Find the strain along [001] under uniaxial stress for which the density of TiN (rock salt) is 5.296 g/cm³, to within 0.006 g/cm³. The density comes from r2SCAN calculations in the unnamed code. The available settings are 0, +1.2, +2.4 and +3.6 %. There are no runs at any other setting.

At 0 %, the result is 5.420 g/cm³.

The value so far is too high. Since stretching a crystal usually lowers its density, the next setting to try is +2.4 %, on the side that this points to. It gives 5.335 g/cm³.

On a straight line through the last two results, the target sits at about +3.5 %. At +3.6 %, the nearest setting, we get 5.294 g/cm³.

This lies within the tolerance of the target, and the search is done.